Target: a band gap of 3.51 eV for PbI2 (single layer), within 0.04 eV. Parameter: share of I replaced by Cl. Method: HSEsol in VASP. All calculations used geometries relaxed beforehand with PBEsol. Calculations are available only at the following settings: 0, 16.7, 50, 83.3 and 100 %.

The search starts at 16.7 %, with a result of 3.29 eV. The value lies below the target. To fix the direction, a further run at 83.3 % is made. It gives 3.73 eV.

A linear estimate from the last two points puts the target near 50 %. The run at 50 %, the closest available setting, gives 3.48 eV. This meets the target of 3.51 eV within the tolerance, and the search stops here.

All runs are summarised below in the order of execution.

| share replaced (%) | band gap (eV) |
|---|---|
| 16.7 | 3.29 |
| 83.3 | 3.73 |
| 50 | 3.48 |